Aim: among 10 crystals that contain zinc, find one with a formation energy of -1.8175 eV/atom, within 0.0500 eV/atom. Candidates are calculated one by one with PBEsol in SIESTA. The mean atomic mass of each candidate is already known:

| candidate | mean atomic mass (u) |
|---|---|
| ZnNi2Pb (Heusler) | 97.49 |
| Sr2Mn2ZnSb3 (I4mm) | 89.47 |
| ZnAg3 (R-3m) | 97.25 |
| MnZn3 (Cmmm) | 62.77 |
| ZnTe (rock salt) | 96.49 |
| ZnCd3Se4 (Cm) | 89.81 |
| Zn2PbAsP (P4mm) | 88.77 |
| MgZnCdTe3 (P3m1) | 97.48 |
| ZnAl2SnO6 (P-6m2) | 33.40 |
| KLiZnS2 (I-4m2) | 35.11 |

Since a higher mean atomic mass has mostly meant a higher formation energy for crystals that contain zinc in earlier results, the next candidate is picked by its mean atomic mass.

Starting with Zn2PbAsP, the calculated formation energy is 0.0465 eV/atom. To come down, the next choice is ZnAl2SnO6, whose mean atomic mass of 33.40 u is lower. It gives -1.8452 eV/atom. With this result the search has found its crystal, after two runs.